### Searching crystals of space group Cm that contain sulfur for a wanted band gap

Task: among 11 crystals of space group Cm that contain sulfur, find one with a band gap of 2.26 eV, within 0.09 eV. Each candidate is calculated separately with r2SCAN in the unnamed plane-wave code. Before these calculations, the structures had been relaxed with another method, PBEsol. Known in advance is the mean atomic mass of each candidate, as listed here:

```
candidate      mean atomic mass (u)
Cs4Cr2S5                      72.36
Ag2P2Te3S3                    75.67
Co3Ni3Sn4TeS3                 75.11
Bi2Sb2Te5S                   133.15
Cs4P2S5                       68.54
Hg3SeS2                      124.14
Al2GaInS6                     43.09
Co3Ni3Sn4S4                   68.28
Zn2SeS                        60.45
Cd10Se9S                      93.34
Pt2TeSe2S                    117.96
```

To pick the next candidate, we use a trend seen in earlier results for crystals of space group Cm that contain sulfur: a higher mean atomic mass mostly comes with a smaller band gap.

As a first candidate, Hg3SeS2 gives 0.00 eV. The result is too low, so the search moves to a lower mean atomic mass. For Zn2SeS, with 60.45 u, the value is 2.26 eV. This crystal matches the target of 2.26 eV within the tolerance, so it is the one we were looking for.